The aim was to find the biaxial strain in the (001) plane at which Cs2Sn2Br3Cl3 (Pmm2) attained an in-plane stress of 0.546 GPa within 0.070 GPa. Calculations were performed with r2SCAN in the unnamed plane-wave code. Only the settings -2.4, -1.2, +1.2 and +2.4 % were available for the calculations.

We started at -2.4 % and obtained -0.850 GPa.
The next step followed from the fact that more stretching needs more tensile stress. Given that the value so far was too low, -1.2 % was evaluated and produced -0.386 GPa.
A linear estimate based on the last two runs gave about +1.2 %, and the next calculation was made at the nearest setting, +1.2 %. It gave 0.327 GPa.
A linear estimate from the last two runs placed the target near +1.9 %. The run at +2.4 %, the closest available setting, yielded 0.592 GPa.
The target of 0.546 GPa was thus met within the tolerance, and no further runs were made.